Target for this series: a minimum direct gap of 3.97 eV for GeC (zinc blende), within 0.03 eV, by adjusting the biaxial strain in the (001) plane. Calculations are done with G0W0@PBE in VASP 6.6.1. All calculations start from geometries relaxed with PBEsol. It should be recorded that runs were possible at 0, +1, +2 and +3 % and at no other settings.

The series began at +1 %, with a result of 4.18 eV. As the value is too high and the direction is not yet known, a second point was calculated at 0 %. The result was 4.41 eV. According to a linear estimate based on the last two runs, the target lies at about +1.9 %. The nearest possible setting is +2 %, and it gave 3.96 eV. This result falls within the accepted tolerance around the target of 3.97 eV. No further setting was tested.